### Screening crystals that contain indium for a set Young's modulus

Using SevenNet-l3i5 in SevenNet 0.13.0, we calculate the Young's modulus of 11 crystals that contain indium, one at a time, until we find one at 138 GPa within 8 GPa. Earlier calculations give us a starting point: the mean nearest-neighbour distance of each candidate, shown in the table below.

```
candidate      structure  mean nearest-neighbour distance (Å)
In2SbP              R-3m                               2.8550
GaInAsN              R3m                               2.1569
Al2In4As3N3           Cm                               2.1671
Al2GaInO6          P-3m1                               1.9341
ScAlGa2In2N6          Cm                               1.9907
Y2Sc2InN5            R3m                               2.3485
NaInSnO4          Pmc2_1                               2.1380
ScInN2            P4/mmm                               2.3023
Sc2GaInS6             R3                               2.5015
Al2GaInSb2As2         Cc                               2.5756
Sc6In2CN           Fm-3m                               2.4270
```

Among crystals that contain indium, a larger mean nearest-neighbour distance usually goes with a lower Young's modulus, according to earlier results. This helps us decide which candidate to try next.

The first candidate is ScInN2, and its Young's modulus comes out at 245 GPa.

The value lies above the target, so we turn to Al2GaInSb2As2, whose mean nearest-neighbour distance of 2.5756 Å is larger. It comes out at 57 GPa.

Joining the last two results with a straight line points to a mean nearest-neighbour distance of about 2.4578 Å. Among the remaining crystals, Sc6In2CN is closest with 2.4270 Å. It yields 138 GPa.

That makes this crystal the one we wanted, and the search is done.